Ti3Nb2Cr3N8 (Pm): maximum atomic spin moment against biaxial strain in the (010) plane

For Ti3Nb2Cr3N8 (Pm), the maximum atomic spin moment depends on the biaxial strain in the (010) plane. Using PBEsol in the unnamed plane-wave code, we search for the biaxial strain in the (010) plane that gives 1.959 μB, within 0.010 μB. Consider only 0, +1.2, +2.4 and +3.6 %, since runs at any other setting are not possible here.

At 0 %, the calculation yields 1.829 μB. At the outermost setting the value is too low. The remaining candidates all lie on one side, and the next is +2.4 %. This run gives 1.939 μB. The last step went the right way but not far enough. The next run is at +3.6 %, further on, and gives 1.989 μB. No available setting meets the tolerance. The target 1.959 μB falls between the results for +2.4 % and +3.6 %, which are adjacent settings. The closest result is 1.939 μB, at +2.4 %. A straight line between the two results gives about +2.9 % for the target.